Which of the crystals of space group P-4m2 has the required volume per atom

Which of 9 crystals of space group P-4m2 has a volume per atom of 26.81 Å³, within 0.80 Å³? We calculated the volume per atom for one candidate at a time with PBE in VASP 6.6.1. The table lists the known mean atomic mass of every candidate.

| candidate | mean atomic mass (u) |
|---|---|
| Mn3Fe2Pt3 | 107.7 |
| AlIn2AuSb4 | 117.6 |
| Ti3SnS8 | 43.2 |
| Hf3TiO8 | 59.3 |
| LaGdPt2Bi2 | 184.0 |
| LiTlSnAs2 | 96.0 |
| HoGa3Cd2Co | 94.0 |
| Mn3NiN | 47.5 |
| GaInAs2 | 83.6 |

Going by earlier results for crystals of space group P-4m2, candidates with a higher mean atomic mass should mostly have a larger volume per atom, so the choice is made on that basis.

We began with Mn3Fe2Pt3, which gives 14.25 Å³. That is too low, so next is a crystal with a higher mean atomic mass: LaGdPt2Bi2, at 184.0 u. It gives 27.16 Å³. That identifies the crystal sought, and no further candidates are needed.